We sought the share of Zn replaced by Mg at which the lattice parameter a of ZnO (rock salt) reaches 4.340 Å, within 0.005 Å, using PBE calculations in VASP. Runs can be carried out only at 0, 25, 50, 75 and 100 %, with no intermediate settings.

At 25 %, the initial run returns 4.318 Å. With the value below the target and only one point available, we added a run at 50 %, which yields 4.296 Å. The value moved away from the target. Going in the opposite direction, to 0 %, gives 4.339 Å. This agrees with the target of 4.340 Å within the tolerance, and the search therefore ends here.